**Screening films with (010) faces for a target ionisation energy**

We search 11 films with (010) faces for a crystal with an ionisation energy of 4.99 eV, accepting deviations up to 0.10 eV. Each candidate is calculated separately with HSEsol in VASP. All calculations start from crystal structures that had been relaxed beforehand with r2SCAN.

The starting point is the band gap of the candidates, taken from earlier calculations and given in the following table.

```
candidate          crystal structure    film  band gap (eV)
GaIn2Sb3(010)                   Imm2  20.3 Å            0.7
Cd2Hg3Te3Se2(010)                 Cm   4.6 Å            2.2
ZrTiO4(010)                   P2_1/m   3.8 Å            5.7
Zn5TeSeS3(010)                  Imm2   7.9 Å            2.4
B3SbAs2(010)                    Imm2  15.7 Å            0.6
In3SbAsP(010)                   Imm2   8.9 Å            1.2
HfSnO4(010)                     Pnc2   9.8 Å            3.9
GaIn2SbAs2(010)                 Imm2  12.9 Å            1.1
Sc2HfGeO7(010)                    Cm   4.4 Å            4.9
ZnHg2Te3(010)                   Imm2  13.8 Å            1.2
TiGeO4(010)                     Cmmm   9.8 Å            2.3
```

Among films with (010) faces, a larger band gap has in earlier results mostly gone together with a higher ionisation energy. The search uses this to decide which candidate to try. We begin with Cd2Hg3Te3Se2(010), and the calculation gives 5.83 eV. Since the result lies above the target, we turn to a crystal with a smaller band gap, namely In3SbAsP(010) at 1.2 eV. It gives 5.14 eV. By a straight line through the last two results, the target lies near a band gap of 1.0 eV. GaIn2SbAs2(010) comes closest among the rest (1.1 eV) and gives 4.99 eV. This lies within the tolerance around the target of 4.99 eV, so this crystal is the one sought, found after three runs.